Using PET-OMAD-S in UPET 0.3.1, we calculate the shear modulus of 11 crystals of the WC type one at a time until one lies within 6 GPa of 201 GPa. Known values of the mean nearest-neighbour distance from earlier calculations are given for all candidates in the table below.

| candidate | mean nearest-neighbour distance (Å) |
|---|---|
| TiSe | 2.57 |
| ZrS | 2.61 |
| MgPt | 2.70 |
| MoC | 2.18 |
| PdIr | 2.72 |
| MoSb | 2.71 |
| WSi | 2.51 |
| TaN | 2.22 |
| NbN | 2.22 |
| VN | 2.04 |
| NbAs | 2.61 |

For crystals of the WC type, earlier results link a larger mean nearest-neighbour distance to a lower shear modulus in most cases. The choice of candidates follows this rule.

We start with WSi and obtain a shear modulus of 96 GPa. The result falls short of the target. We pick a crystal with a smaller mean nearest-neighbour distance, MoC at 2.18 Å, and obtain 212 GPa. This is too high, so the next candidate has a larger mean nearest-neighbour distance: TaN, with 2.22 Å. It gives 199 GPa. This is the crystal the search was looking for.